Which of these 16 crystals that contain calcium has a maximum zone-centre phonon frequency without LO shift of 437 cm⁻¹, give or take 40 cm⁻¹? We go through them one by one, computing the maximum zone-centre phonon frequency without LO shift with PBEsol in VASP 6.6.1. The earlier calculations give us the volume per atom of every candidate, as the table shows:

| candidate | structure | volume per atom (Å³) |
|---|---|---|
| CaZn5O6 | R3 | 12.5 |
| Ca2TiSnO6 | P4mm | 12.5 |
| CaCl2 | rutile | 27.8 |
| Ca2InSbO6 | P4/mmm | 13.3 |
| CaB6 | Pm-3m | 10.1 |
| Ca2ZrSnO6 | P4/mmm | 13.4 |
| CaAl2Ga2 | P-3m1 | 21.9 |
| CaHg2Sb2 | P-3m1 | 28.3 |
| Sr2CaS3 | P-3m1 | 25.2 |
| CaAlSiH | P3m1 | 16.8 |
| CaNi2Ge2 | I4/mmm | 16.1 |
| CaSnN2 | R-3m | 18.8 |
| CaAgTeF | P4/nmm | 20.1 |
| CaMgGe | half-Heusler | 25.2 |
| CaWPb2O6 | Fm-3m | 14.2 |
| CaYAsS | P4/mmm | 23.2 |

Among earlier results for crystals that contain calcium, those with a larger volume per atom mostly have a lower maximum zone-centre phonon frequency without LO shift, so that is what guides the choice here.

1. The first candidate is CaWPb2O6, with a maximum zone-centre phonon frequency without LO shift of 863 cm⁻¹.
2. The result is too high, so a crystal with a larger volume per atom comes next: CaAgTeF, with a volume per atom of 20.1 Å³. It gives 268 cm⁻¹.
3. Following a straight line through the last two results lands at a volume per atom near 18.4 Å³. CaSnN2, at 18.8 Å³, is the nearest remaining match, and it gives 781 cm⁻¹.

If you put the results up on the board next to the rule that guided the search, they say the volume per atom of the crystal we are looking for ought to lie between 18.8 Å³ and 20.1 Å³. When we check the candidates we have not tried yet, though, none of them lands in that range. The nearest result was 268 cm⁻¹, which came from CaAgTeF.